**Thickness of a film with (10-10) faces as a handle on the work function of PtTeSe (P-3m1)**

For PtTeSe (P-3m1), the task is to tune the thickness of a film with (10-10) faces until the work function is 4.87 eV to within 0.01 eV. The calculations were done with PBE in CP2K 2026.2. For the geometries, I used structures that had already been relaxed with PBEsol, a different method. Only 6.8, 10.2, 13.6 and 17 Å are available as settings for the runs, so intermediate values can't be checked directly.

The first setting tried is 17 Å, which gives 5.07 eV. Since the first run used an extreme setting and its value was too high, the search can only move one way from there. The next run, with 10.2 Å, gave 4.90 eV. Still not there, though the change went the right way. The next run, at 6.8 Å, gives 4.87 eV. This one is inside the tolerance, which ends the search.